## A survey of films that contain barium for a target electron affinity

Among 8 films that contain barium, we seek one whose electron affinity is 4.050 eV within 0.090 eV, calculating candidates one by one with PBE in SIESTA. Before these calculations, the structures were relaxed using r2SCAN. Previous calculations provide the band gap for all of the candidates. These values are given below.

<table>
<tr><th>candidate</th><th>crystal structure</th><th>film</th><th>band gap (eV)</th></tr>
<tr><td>BaSe2(010)</td><td>C2/c</td><td>4.8 Å</td><td>1.3</td></tr>
<tr><td>Ba2TaBiO6(010)</td><td>C2/m</td><td>6.1 Å</td><td>3.1</td></tr>
<tr><td>BaTeS2(100)</td><td>P-42_1m</td><td>10.8 Å</td><td>1.0</td></tr>
<tr><td>BaZrO3(100)</td><td>I4/mcm</td><td>9.0 Å</td><td>3.6</td></tr>
<tr><td>BaSnS2(010)</td><td>P2_1/c</td><td>12.5 Å</td><td>2.0</td></tr>
<tr><td>BaCd2P2(11-20)</td><td>P-3m1</td><td>4.5 Å</td><td>1.3</td></tr>
<tr><td>Ba2PCl(11-20)</td><td>R-3m</td><td>4.6 Å</td><td>2.0</td></tr>
<tr><td>Ba2YNbO6(110)</td><td>Fm-3m</td><td>6.0 Å</td><td>2.6</td></tr>
</table>

Which candidate to try is decided with reference to films that contain barium, for which earlier work shows that a larger band gap is mostly accompanied by a smaller electron affinity.

For BaSe2(010), the first crystal calculated, the electron affinity is 3.893 eV.

The next candidate, BaTeS2(100), has a smaller band gap, namely 1.0 eV, since the last result was too low. Its value is 4.017 eV.

This is the crystal that was sought, and the search ends after two runs.